Target: a mean nearest-neighbour distance of 2.8730 Å for TiSb2 (I4/mcm), within 0.0007 Å, to be reached by adjusting the biaxial strain in the (001) plane. Runs use PBEsol in VASP 6.6.1. Runs are possible only at 0, +0.5, +1 and +1.5 %.

A first calculation at 0 % yields 2.8683 Å. Next run: +1 %, chosen because the value is too low and stretching a crystal usually moves its atoms apart. It gives 2.8774 Å. A linear estimate from the last two runs points to about +0.52 %. The closest available setting, +0.5 %, gives 2.8727 Å. The run at +0.5 % gives 2.8727 Å, which meets the target. Total: three runs.